The aim is to find the biaxial strain in the (001) plane at which Ca2GeO4 (I4/mmm) has a density of 4.479 g/cm³, to within 0.009 g/cm³. Calculations were carried out with PBEsol in VASP 6.6.1. The setting may take the values -1.5, -0.75, 0, +0.75 and +1.5 % and no others.

A first calculation at 0 % gives a value of 4.415 g/cm³. The result up to this point is too low. Given that stretching a crystal usually lowers its density, the setting −1.5 % is taken next, and it gives 4.504 g/cm³.

A straight line through the last two runs reaches the target at about −1.08 %. The nearest available setting, −0.75 %, gives 4.459 g/cm³. The search ends without a setting that satisfies the tolerance. The target, 4.479 g/cm³, falls between the results for the adjacent settings −1.5 % and −0.75 %. Of these, −0.75 % comes closest, giving 4.459 g/cm³. Interpolating linearly, the target would be reached at approximately −1.08 %.

The table below lists each run described above, in the sequence in which it was performed.

```
strain (%),density (g/cm³)
0,4.415
-1.5,4.504
-0.75,4.459
```